Using UPET with PET-OMAD-S, we calculate the Young's modulus of 12 crystals of space group Im-3m one at a time, until one reaches 289.5 GPa within 9.0 GPa.

From earlier calculations, the formation energy of every candidate is already known:

| candidate | formation energy (eV/atom) |
|---|---|
| ScAl3Ir4 | -0.9526 |
| Al3GaIr4 | -0.7889 |
| Y3ScCu4 | -0.2198 |
| Y4CuIr3 | -0.6509 |
| AgTe3 | -0.0225 |
| Al4RhIr3 | -0.9691 |
| SrCa3Pb12 | -0.3745 |
| Nb7Au | -0.0398 |
| Zr4Pt7Ge6 | -0.7912 |
| Sc3TiRu4 | -0.5629 |
| Sc4CuAg3 | -0.2742 |
| TeSe3 | 0.0602 |

Among crystals of space group Im-3m, a higher formation energy has mostly gone with a lower Young's modulus in earlier results, and the search uses this as a guide.

The first candidate is AgTe3, with a Young's modulus of 54.8 GPa.

Below target, so we choose a lower formation energy. Al4RhIr3 (-0.9691 eV/atom) gives 284.0 GPa.

That matches the target of 289.5 GPa, and the search among crystals stops here.